### MgSiAs2 (I-42d): adjusting the biaxial strain in the (001) plane to reach a set minimum direct gap

Suppose we need MgSiAs2 (I-42d) with a minimum direct gap of 1.38 eV, within 0.03 eV. Which biaxial strain in the (001) plane achieves this? Calculations with r2SCAN in the unnamed plane-wave code will tell. Calculations are available only at the following settings: -3, -1.5, 0, +1.5 and +3 %.

At 0 %, the first result is 1.53 eV. The value is too high, but one result does not show the direction. A second run at -3 % gives 1.83 eV. Next, a straight line through the two latest points suggests about +1.5 %. The nearest available choice, +1.5 %, yields 1.40 eV. This is within the tolerance, so the search ends.